**Tuning the pressure of InAs (zinc blende) through the biaxial strain in the plane normal to [111]**

Which biaxial strain in the plane normal to [111] brings the pressure of InAs (zinc blende) to -0.8 GPa, give or take 0.1 GPa? The answer comes from PBE calculations in the unnamed code. At present, the runs are limited to -2.5, -2.08, -1.67, -1.25, -0.83, +0.42, +0.83, +1.25, +2.08 and +2.5 %.

Starting at -2.5 % gives a value of 1.9 GPa. So far the result is too high, and stretching a crystal lowers the pressure in it. This points to -2.08 % as the next setting. It gives 1.6 GPa. Drawing a straight line through the last two results puts the target near +1.28 %. The closest setting on offer, +1.25 %, gives -0.8 GPa. That result is close enough to -0.8 GPa, and the search stops after three runs.